At which biaxial strain in the (0001) plane does the volume per atom of MgGeN2 (P3m1) come to 12.15 Å³, within 0.01 Å³? I tried to answer this with PET-MAD-S 1.6 calculations in UPET 0.3.1. The settings available to me were limited to -0.5, 0, +0.5 and +1 %.

My first run, at 0 %, gives 11.96 Å³. So far the value was too low. It is well established that stretching a crystal usually gives it more volume, so the next setting to try was +0.5 %, and it gave 12.05 Å³. By a straight line through the last two points, the target should lie around +1.06 %. At +1 %, the nearest setting, the result is 12.15 Å³. That is close enough to the target of 12.15 Å³, so the search ends after three runs.